This part looks for the biaxial strain in the (100) plane that gives Zn2Al3InO8 (Cm) a volume per atom of 10.1 Å³, within 0.1 Å³. All runs use MACE-MPA-0 in MACE. Calculations are only available at the following settings: -4.5, -3, -1.5 and 0 %.

The starting point is 0 %, with a result of 10.8 Å³. With the value too high at this point, the physics helps: stretching a crystal usually gives it more volume. Following that, the next setting is -3 %, which gave 10.4 Å³. From a straight line through the two latest points, the target should lie near -5.3 %. At -4.5 %, the nearest available setting, we get 10.2 Å³. That falls within the tolerance, which finishes the search after three runs.